## Matching a target Debye temperature within a set of crystals that contain fluorine

Among 12 crystals that contain fluorine, we look for a Debye temperature of 348.5 K. A deviation of up to 10.0 K is accepted. Candidates are calculated one by one with SevenNet-l3i5, using SevenNet 0.13.0.

Here is the volume per atom for each candidate, taken from earlier calculations.

```
candidate              structure  volume per atom (Å³)
KYF4                        R-3m                 16.55
CsKSiF6                    F-43m                 18.49
NaMgF3          cubic perovskite                 12.35
Dy2CF2                     P-3m1                 14.96
Mg3ZnF8                     Immm                 11.54
Al2Cl3F3                    Fmmm                 17.59
BaNaVF6                     P312                 17.27
BaSrCl2F2                   Imma                 22.48
CsBiF4                      R-3m                 20.36
Ba3MgZn2B3O9F3                R3                 14.17
La2HSeSF                   P-6m2                 19.84
BaSrNF                       R3m                 21.53
```

Earlier results for crystals that contain fluorine show that a larger volume per atom mostly goes with a lower Debye temperature. This guides the choice.

We start with La2HSeSF. The result is 313.8 K. Since the result is too low, we choose a crystal with a smaller volume per atom. This is CsKSiF6, at 18.49 Å³. Its result is 158.2 K. This is further from the target, not closer. So volume per atom does not explain everything. The search continues after CsKSiF6. Since the result is too low, we choose a crystal with a smaller volume per atom. This is Ba3MgZn2B3O9F3, at 14.17 Å³. Its result is 354.6 K. The result is within the tolerance of the target. We have found the crystal.